Minimum direct gap across a set of crystals that contain germanium

We search 9 crystals that contain germanium for a minimum direct gap of 2.16 eV, within 0.04 eV, calculating one candidate at a time with PBEsol in VASP. The geometries were taken from an earlier relaxation with r2SCAN. Each candidate's mean atomic mass is known beforehand and is given here.

\begin{tabular}{lrr}
\hline
candidate & structure & mean atomic mass (u) \\
\hline
Ge3N4 & Fd-3m & 39.13 \\
Ti2ZnGeO6 & R3 & 32.97 \\
SiGeO4 & P2/c & 27.45 \\
HfGeO4 & Cmmm & 52.52 \\
KAgGeS3 & P2\_1 & 52.63 \\
SiGe2 & Imm2 & 57.78 \\
LiAgGeS3 & P2\_1 & 47.27 \\
CsGeCl3 & R3m & 62.38 \\
SiGe5N8 & Pm & 35.95 \\
\hline
\end{tabular}

For crystals that contain germanium, earlier results indicate that the minimum direct gap is mostly smaller where the mean atomic mass is higher. The choice of candidates follows this.

1. For the first candidate, KAgGeS3, the minimum direct gap comes out as 1.95 eV.
2. This lies below the target. With its lower mean atomic mass of 47.27 u, LiAgGeS3 is calculated next and gives 1.74 eV.
3. Contrary to the rule of thumb, LiAgGeS3 lies further from the target. The mean atomic mass alone does not decide the result, and the search goes on. Being below the target, this calls for a lower mean atomic mass. Ge3N4, at 39.13 u, gives 2.15 eV.

With a result inside the tolerance, this is the crystal sought, found after three runs.